**Matching a required volume per atom within crystals of space group Cm**

We search 9 crystals of space group Cm for one with a volume per atom of 30.4 Å³ to within 0.8 Å³, computing each candidate in turn with PBE in VASP. Each candidate's mean atomic mass, known in advance, is given in the table.

| candidate | mean atomic mass (u) |
|---|---|
| YAl2InAs4N8 | 41.8 |
| Cs2LiSbIBr5 | 92.1 |
| Rb6AlGaO6 | 50.4 |
| Si2C | 22.7 |
| La3ScO6 | 55.8 |
| ScAl3N4 | 22.7 |
| In4SbAs2P | 95.2 |
| ScAl3Ga2B2N8 | 24.9 |
| MgZrO3 | 32.7 |

Earlier results for crystals of space group Cm show that a higher mean atomic mass mostly goes with a larger volume per atom, which guides the choice of candidates. For YAl2InAs4N8, the first candidate, the volume per atom comes out as 14.1 Å³. This is too low, so a crystal with a higher mean atomic mass follows: In4SbAs2P, with 95.2 u. It gives 30.4 Å³. This crystal meets the target of 30.4 Å³ within the tolerance, so the search stops here.